At which share of Se replaced by S does the Debye temperature of Mg5TeSe4 (I4/m) reach 451.01 K, within 4.00 K? This is answered by calculations with PET-OMAD-S in UPET. Calculations are available only at the following settings: 25, 50, 75 and 100 %.

Starting at 50 %, the calculation gives 395.91 K. The result falls short of the target, but from one run alone the direction of change is unknown. A second run at 25 % gives 371.61 K. The value moved away from the target, so the direction is reversed. At 75 % the result is 421.99 K. The last step went in the right direction but not far enough. The next run is at 100 %, further on, and gives 452.74 K. This is within the tolerance, so the search ends.